### Finding the biaxial strain in the (0001) plane at which MoSeS (P-6m2) attains a chosen density

The aim here is to find at which biaxial strain in the (0001) plane the density of MoSeS (P-6m2) comes to 5.923 g/cm³, within 0.010 g/cm³. I answer this with PET-MAD-S 1.6+D3(BJ) calculations in UPET. Calculations can be carried out only at the following settings: -0.8, 0, +0.8 and +1.6 %.

I started the search at 0 %, which gave 5.985 g/cm³. The value obtained so far was too high. Since stretching a crystal usually lowers its density, I chose +0.8 % as the next setting, which gave 5.916 g/cm³. With this value inside the tolerance, I stopped the search after two runs in total.